## Rb3K3Au2O2 (P-4m2): finding the strain along [110] under uniaxial stress that gives a chosen mean nearest-neighbour distance

The target is a mean nearest-neighbour distance of 2.927 Å for Rb3K3Au2O2 (P-4m2), to within 0.002 Å. Runs with PBE in VASP 6.6.1 at different values of the strain along [110] under uniaxial stress are used to locate it. The available settings for this search are -2.4, -1.2, 0, +1.2 and +2.4 %, so the answer has to be taken from these alone.

A first calculation at -2.4 % gives a value of 2.924 Å.

Because stretching a crystal usually moves its atoms apart, a result that is too low tells us which side of the range to try next. We therefore choose -1.2 % and obtain 2.933 Å. Since the settings -2.4 % and -1.2 % are neighbours and their results bracket the target of 2.927 Å without either falling within the tolerance, no available setting satisfies the requirement. The closest is -2.4 %, which gives 2.924 Å. A straight-line estimate puts the target at about -2.0 %.